In search of the right biaxial strain in the (001) plane: the mean nearest-neighbour distance of Ba3Ti2SnO9 (Cmmm)

My question here is simple: what biaxial strain in the (001) plane brings the mean nearest-neighbour distance of Ba3Ti2SnO9 (Cmmm) to 2.164 Å, give or take 0.002 Å? To find out, I ran rigid-ion Morse calculations in LAMMPS. I could only run the calculations at -3, -2, -1 and 0 %, so the answer has to come from those settings.

At −2 %, the result is 2.139 Å.

So far the value was too low. It is well established that stretching a crystal usually moves its atoms apart, so the next setting to try was −1 %, and it gave 2.152 Å.

By a straight line through the last two points, the target should lie around −0.1 %. At 0 %, the nearest setting, the result is 2.163 Å.

This falls within the tolerance, and I stopped there.